Among 13 crystals that contain sulfur, which one has a band gap of 0.986 eV, to within 0.100 eV? Candidates are calculated one after the other with HSE06 in VASP. The geometries were taken from an earlier relaxation carried out with r2SCAN.

Each candidate is listed below together with its mean atomic mass, which is already known.

```
candidate     structure  mean atomic mass (u)
Mg6Se5S           P-62m                 47.73
HfZnCu2S4           I-4                 62.40
Zn6SeS5            P3m1                 52.63
GaCd2AgSe3S          Cm                 83.92
Cs8TeSeS2          C2/m                111.16
Cd2Pb2TeSe2S         Pm                119.60
PtS           rock salt                113.57
Cu2HgSiS4        Pmn2_1                 60.50
CdPbSeS             R3m                107.66
Mg2SeS              R3m                 39.91
Cu2HgSbS4         I-42m                 72.21
OsS2               Pnnm                 84.78
TaS4             P4/mcc                 61.84
```

Earlier results for crystals that contain sulfur show that those with a higher mean atomic mass mostly have a smaller band gap. This relation is used to guide the choice of candidates.

Starting with HfZnCu2S4, the result obtained is 2.443 eV. Being above the target, this result points to a crystal with a higher mean atomic mass. OsS2, whose mean atomic mass is 84.78 u, gives 0.975 eV. With this result the search is complete after two runs. The crystal matches 0.986 eV within the tolerance.